At what share of Ga replaced by Ge is the lattice parameter a of AlGa3O6 (R3) equal to 4.9584 Å, within 0.0004 Å? We answer with MACE-MPA-0+D3(BJ) runs in MACE. We may compute the crystal at 0, 4.76, 8.33 and 16.67 % and at no other setting.

The first run, at 0 %, gives 4.9575 Å.

Result of the first run: too low, at the end of the range. Hence the search continues on the one remaining side, with 8.33 %, which gives 4.9612 Å.

The target lies between the results at 0 % and 8.33 %, so 4.76 %, between the two, comes next. It gives 4.9585 Å.

The result meets the target 4.9584 Å within the tolerance, so no further run is needed.

Between the runs, an interpolation puts exactly 4.9584 Å at about 4.28 %.